The task is to find the pressure at which Hf3Se5S (P3m1) has a volume per atom of 22.7 Å³, within 0.1 Å³. Each trial is a PBE+D3(BJ) calculation in GPAW 26.7.0. Only the settings 0, 1, 2 and 4 GPa can be computed. Intermediate values are not available.

We begin at 0 GPa and obtain 23.7 Å³. As the current value is too high and pressure lowers the volume per atom, the search moves to 2 GPa. This gives 22.6 Å³. That result is close enough to the target of 22.7 Å³, and the search ends after two runs. Interpolated between the runs, the setting for exactly 22.7 Å³ comes out at about 1.82 GPa.